I wanted the strain along [010] under uniaxial stress at which AlGa3In2P6 (Cm) has a mean nearest-neighbour distance of 2.376 Å, to within 0.001 Å. To find it, I ran PBEsol in Quantum ESPRESSO 7.5. The only settings available for runs are -3, -1.5, 0, +1.5 and +3 %.

Starting at 0 %, I get 2.386 Å. The result so far is too high. Since stretching a crystal usually moves its atoms apart, I moved to −3 %, which gives 2.376 Å. That is close enough to 2.376 Å, so I ended the search here.